# A search of crystals that contain cobalt for a specified density

We sought, among 13 crystals that contain cobalt, a crystal with a density of 9.049 g/cm³ to within 0.100 g/cm³. Candidates were calculated one after another with PBEsol using Quantum ESPRESSO. For all candidates, the mean atomic mass is known in advance, as listed below.

| candidate | mean atomic mass (u) |
|---|---|
| AlCo2Mo (Heusler) | 60.20 |
| Ti2CoRuSb2 (R3m) | 83.21 |
| FeCo2 (CdI2 type) | 57.90 |
| Co3Ir4Ru (P2) | 130.84 |
| Fe3Co (Cmmm) | 56.62 |
| CoIrSi4 (R-3m) | 60.58 |
| Co3Mo (Cu3Au type) | 68.19 |
| Co2NiCu3 (P-3m1) | 61.20 |
| CoNi2Pd (P2/m) | 70.68 |
| CoPdSi2 (P2_1) | 55.38 |
| CoNiCuRu (F-43m) | 70.56 |
| CoCu (Pmmn) | 61.24 |
| Co5Cu (P-62m) | 59.70 |

For crystals that contain cobalt, earlier results indicate that the density is mostly higher where the mean atomic mass is higher. The search made use of this relation. The search started with Fe3Co, whose density comes out as 8.524 g/cm³. As the result falls short of the target, we turned to a crystal with a higher mean atomic mass, namely Co2NiCu3 (61.20 u), which yields 9.347 g/cm³. Fitting a straight line to the last two points, the target corresponds to a mean atomic mass near 59.54 u. Co5Cu, at 59.70 u, is the nearest candidate left and yields 9.443 g/cm³. The value for Co5Cu departs further from the target, against the expected trend, so the mean atomic mass evidently does not determine the outcome alone. To lower the result, we selected a crystal with a lower mean atomic mass: FeCo2, at 57.90 u. Its calculation yields 9.003 g/cm³. The search concludes with FeCo2, whose value of 9.003 g/cm³ meets the target after four runs.